At which pressure does the density of MgAlInO4 (R3m) come to 4.873 g/cm³, within 0.006 g/cm³? This is determined here by calculations with PBE, carried out in VASP 6.6.1. Runs can be performed at 0, 1.5, 3 and 4.5 GPa, and at no settings in between.

We start at 0 GPa, where the calculation yields 4.739 g/cm³. At this point the result is too low. It is known that pressure raises the density. This points the search toward 3 GPa, where the value is 4.827 g/cm³. A straight line through the last two runs reaches the target at about 4.6 GPa. The nearest available setting is 4.5 GPa, which gives 4.869 g/cm³. That value is close enough to the target of 4.873 g/cm³, and no further runs are needed.